**Finding the share of Ga replaced by Al at which Ga2AsN (P-4m2) reaches a target density**

The aim of this numerical experiment is to find the share of Ga replaced by Al at which the density of Ga2AsN (P-4m2) reaches 4.2 g/cm³, within 0.1 g/cm³, using PET-OMat-S calculations in UPET. The setup permits computations at 0, 25, 50, 75 and 100 %, and no further settings are included in the series.

At 0 %, the starting point of the search, the result is 5.5 g/cm³.

The extreme setting used in the first run produced a value that was too high, which leaves only one side of the range open. The run with 50 % follows and gives 4.6 g/cm³.

Drawing a straight line through the two most recent results, we estimate that the target is reached near 72 %. We therefore run at 75 %, the closest available setting, and obtain 4.2 g/cm³.

That is close enough to the target, so the search stops at this point, having taken three runs.